Selection of films with (100) faces by ionisation energy

Among 13 films with (100) faces, one with an ionisation energy of 2.643 eV, within 0.090 eV, was sought. Each candidate was calculated in turn with PBE in the unnamed plane-wave code. Before the search, the band gap of each candidate was already known from earlier calculations:

```
candidate        crystal structure              film  band gap (eV)
SiGe6(100)                    C2/m  16.3 Å, H-capped           0.56
YSc4N5(100)                   C2/m             9.4 Å           0.66
Sr2HfSnO6(100)                I4/m             8.7 Å           2.45
LaAgSO(100)                 P4/nmm            12.3 Å           1.14
Sr2ZrHfO6(100)                I4/m             5.8 Å           3.55
Sr4As2O(100)                I4/mmm             9.7 Å           0.50
Al3AsN2(100)                  Imm2             6.6 Å           1.78
Li3PSe2S2(100)             P-42_1m            12.3 Å           1.95
Pb6Te2SeS3(100)               C2/m            13.2 Å           0.96
Al2O3(100)                    Pbcn             7.1 Å           3.96
LaClO(100)                  P4/nmm            10.3 Å           3.99
SrZrTiPbO6(100)                I-4             5.7 Å           3.25
AlIn2As2N(100)                Imm2             3.8 Å           0.73
```

The choice of the next candidate was guided by earlier results for films with (100) faces: in these, a larger band gap was mostly found together with a higher ionisation energy.

1. The search started from SiGe6(100), which gave 4.449 eV.
2. Since the value was too high, Sr4As2O(100) was calculated next, as its band gap of 0.50 eV was smaller. The result was 2.619 eV.

The value was within the tolerance, so this crystal was taken as the result of the search.